# Target volume per atom of Fe (bcc): scan in pressure

At which pressure does Fe (bcc) reach a volume per atom of 11.569 Å³, within 0.020 Å³? This is determined by calculations with RPBE in VASP 6.6.1. The data set contains runs at 0, 2, 4, 6 and 8 GPa and at no other settings.

At 4 GPa, the first calculation yields 11.456 Å³.
2 GPa is chosen next. The value so far is too low, and pressure lowers the volume per atom. The run with 2 GPa gives 11.575 Å³.
This value meets the target within the tolerance, and the search is finished after two runs.
An exact value of 11.569 Å³ corresponds, by interpolation, to about 2.10 GPa.